**Matching a target Young's modulus within crystals that contain potassium**

We screen 13 crystals that contain potassium for a Young's modulus of 78.8 GPa, allowing 8.0 GPa, with sequential MACE-MPA-0+D3(BJ) calculations in MACE. The following table collects the formation energy of each candidate as obtained in earlier calculations.

\begin{tabular}{lrr}
\hline
candidate & structure & formation energy (eV/atom) \\
\hline
K2PtI4 & P4/mmm & -1.143 \\
K2PtIBr3 & Amm2 & -1.303 \\
K8SeO3 & Pm-3m & -1.126 \\
KScTi2O6 & P4/mmm & -3.009 \\
RbKS3 & Cmc2\_1 & -0.959 \\
KLaHfSnO6 & P4/mmm & -2.963 \\
K4NiPtH4 & P4/mmm & -0.191 \\
Rb2KNaS6 & Cm & -0.907 \\
KLaHf2O6 & P4/mmm & -3.536 \\
KYS2 & R-3m & -2.044 \\
RbKSn2O3 & R-3m & -1.621 \\
K2PtI3Br & Amm2 & -1.200 \\
K2LaLuTe4 & C2/m & -1.410 \\
\hline
\end{tabular}

The choice of candidates follows a trend seen in earlier results for crystals that contain potassium. In these, a higher formation energy usually comes with a lower Young's modulus.

Our first calculation, for K2PtIBr3, gives 18.4 GPa.

The result lies below the target, which points to KYS2 with its lower formation energy of -2.044 eV/atom. It yields 74.3 GPa.

This makes it the crystal sought, and the search stops here.